## Screening crystals that contain arsenic for a target minimum optical phonon frequency

The aim is to find, among 9 crystals that contain arsenic, a crystal whose minimum optical phonon frequency is 33 cm⁻¹ to within 2 cm⁻¹. Candidates are calculated one after another using PET-OMAD-S in UPET 0.3.1.

Previous calculations give the following bulk moduli for the candidates.

| candidate | structure | bulk modulus (GPa) |
|---|---|---|
| In4AsP3 | P-4m2 | 62.3 |
| Ga3SbAsP | Cm | 61.4 |
| Al4As3P | Amm2 | 70.9 |
| In7Sb3As3P | Imm2 | 47.9 |
| BSi2As | I-42d | 106.0 |
| K4ZnBiAs | R3m | 13.3 |
| Al2Ga2SbAs3 | P-4m2 | 59.2 |
| MgSiAsP | I2_12_12_1 | 66.0 |
| Al4SbAs2P | Pmm2 | 65.5 |

Previous calculations on crystals that contain arsenic show that a higher minimum optical phonon frequency is mostly found together with a higher bulk modulus. The next candidate is chosen with this in mind.

1. The first candidate is MgSiAsP, with a minimum optical phonon frequency of 86 cm⁻¹.
2. The last value being too high, K4ZnBiAs follows, with a lower bulk modulus of 13.3 GPa. It returns 21 cm⁻¹.
3. Since the value falls short of the target, the next candidate has a higher bulk modulus. This is Al2Ga2SbAs3 (59.2 GPa), which yields 60 cm⁻¹.
4. Being too high, the last result points to a lower bulk modulus. In7Sb3As3P, with 47.9 GPa, is calculated next and gives 29 cm⁻¹.

The search is concluded without success. On the evidence so far, and following the rule that directed the search, a bulk modulus between 47.9 GPa and 59.2 GPa would be required. No candidate yet untried lies in that interval. The result nearest to it was 29 cm⁻¹, obtained for In7Sb3As3P.